## Finding a target effective hole mass among crystals that contain selenium

Which of 10 crystals that contain selenium has an effective hole mass of 0.44 mₑ, within 0.01 mₑ? The effective hole mass was calculated with r2SCAN+D3(BJ) in VASP, one candidate at a time. Structures were relaxed with r2SCAN first, and the properties were then calculated on those fixed structures with a different method.

Previous calculations already provide the minimum direct gap for all candidates. They are collected in the table.

```
candidate          minimum direct gap (eV)
Cd5Te4Se (I-4)                       1.093
Cd5Te2SeS2 (R3m)                     0.435
Cd4TeSe2S (Pmm2)                     0.828
LuAgSeS (I4_1md)                     2.233
RbBSe3 (P2_1/c)                      1.999
Cd3HgSe2S2 (Pmm2)                    0.716
Zn2Cd2SeS3 (R3m)                     0.967
Ge4Se7S (C2)                         2.324
Be2SeS (I-42d)                       3.279
Zn5PbSe6 (P3m1)                      1.339
```

Among crystals that contain selenium, a larger minimum direct gap has mostly gone with a larger effective hole mass in earlier results, and the search uses this. The first candidate is Cd4TeSe2S, whose effective hole mass comes out at 0.26 mₑ. The value falls short, which points to a crystal with a larger minimum direct gap. Next is Zn5PbSe6 (1.339 eV), giving 0.45 mₑ. That matches the target of 0.44 mₑ, and the search ends with this crystal.